Among 10 crystals that contain zinc, a crystal with a formation energy of -1.8186 eV/atom, within 0.0600 eV/atom, is sought. Each candidate is calculated in turn with SevenNet-0+D3(BJ) using SevenNet 0.13.0.

Previously calculated values of volume per atom are as follows.

| candidate | volume per atom (Å³) |
|---|---|
| SrZnAsF (P4/nmm) | 18.770 |
| MgZnCd2S4 (P3m1) | 22.981 |
| MgZn2CdO4 (P3m1) | 13.130 |
| ZnCdSiGeO6 (R3) | 10.354 |
| CaZn3O4 (Cm) | 13.343 |
| ZnHg2Te2Se (I-4m2) | 30.956 |
| ZnSn7O8 (Cm) | 16.850 |
| Mg2Zn5Te6S (R3m) | 28.231 |
| ZnSnSe2 (R3m) | 26.921 |
| MgZnCl4 (P2/m) | 21.951 |

The choice of candidates follows a trend seen in earlier results for crystals that contain zinc, where a larger volume per atom mostly goes with a higher formation energy.

The calculation for ZnSnSe2, chosen first, gives a formation energy of -0.4232 eV/atom. Since the value exceeds the target, a crystal with a smaller volume per atom is chosen next. This is MgZn2CdO4, at 13.130 Å³, which gives -1.6559 eV/atom. Linear estimation from the last two results places the target near a volume per atom of 11.310 Å³. The closest remaining candidate is ZnCdSiGeO6, at 10.354 Å³, which gives -1.8665 eV/atom. This crystal therefore meets the criterion, and the search stops after three runs.